### Finding a target band gap among crystals of space group I4/mmm that contain oxygen

This section looks for a band gap of 1.1 eV, within 0.2 eV, among 13 crystals of space group I4/mmm that contain oxygen. We compute the band gap of each candidate separately, with HSE06 in the unnamed code.

Earlier calculations provide the volume per atom for each candidate, as listed in the table.

```
candidate	volume per atom (Å³)
Bi2TeO2	20.076
BaO2	16.549
La2YO2	29.369
Ba2GeO4	14.762
Y2NiO4	11.875
Sr2TiO4	13.501
La2MoO2	23.553
Ba2SnO4	16.333
Hf2N2O	17.312
La2PO2	20.824
La2BiO2	23.581
Ca4As2O	22.714
Bi2SeO2	18.390
```

Earlier work on crystals of space group I4/mmm that contain oxygen shows a trend. A larger volume per atom mostly comes with a smaller band gap. The next candidate is chosen with this in mind. The first candidate is Sr2TiO4. Its band gap comes out at 3.6 eV. This lies above the target. We therefore try Bi2TeO2, whose volume per atom is larger, at 20.076 Å³. Its result is 0.3 eV. From the last two results, a linear estimate gives a volume per atom of about 18.482 Å³. Among the remaining crystals, Bi2SeO2 is nearest, at 18.390 Å³. The calculation gives 1.1 eV. This crystal meets the target of 1.1 eV. No more candidates need testing.